Using VASP with PBE, we search for the biaxial strain in the (0001) plane at which MoN (P6_3mc) has a mean nearest-neighbour distance of 2.1437 Å, to within 0.0007 Å. Runs can be done at -3.6, -2.4, -1.2 and 0 %, but not at any setting in between or beyond.

The first run, at -3.6 %, gives 2.1344 Å.

The current result is too low. Given that stretching a crystal usually moves its atoms apart, the setting -1.2 % is the sensible next step, and it yields 2.1436 Å. That is close enough to the target of 2.1437 Å, so the search ends after two runs.